The aim here is to find the biaxial strain in the (100) plane at which PtSnS4 (P2/m) has a density of 6.155 g/cm³, give or take 0.006 g/cm³, using calculations with PBE+D3(BJ) in GPAW. The calculations can only be run at a fixed set of settings, however: -2, -1, 0, +1 and +2 %.

Starting at 0 %, we obtain 6.122 g/cm³.

At this point the value is too low. It is well established that stretching a crystal usually lowers its density, so -1 % is the sensible next step. It gives 6.152 g/cm³.

That lies within the tolerance, and no further runs are needed.